The question is at which share of Ge replaced by Ti the formation energy of GeO2 (P3_121) reaches -2.3574 eV/atom, within 0.1000 eV/atom. Calculations with PBE in ABINIT are used to answer it. Runs can be carried out at 0, 33.3, 66.7 and 100 %, and at no other setting.

The search begins at 100 %, which yields -3.0140 eV/atom. The opening run, at an outermost setting, returned a value below the target. All remaining candidates lie on one side of it. The search continues with 66.7 %, which gives -2.5301 eV/atom. The value moved toward the target but did not reach it. A run further along, at 33.3 %, gives -2.0475 eV/atom. A linear interpolation between the results for 33.3 % and 66.7 % reaches the target of -2.3574 eV/atom at about 55 %. That point lies between two available settings. Neither of them meets the tolerance. The closest result is -2.5301 eV/atom, for 66.7 %.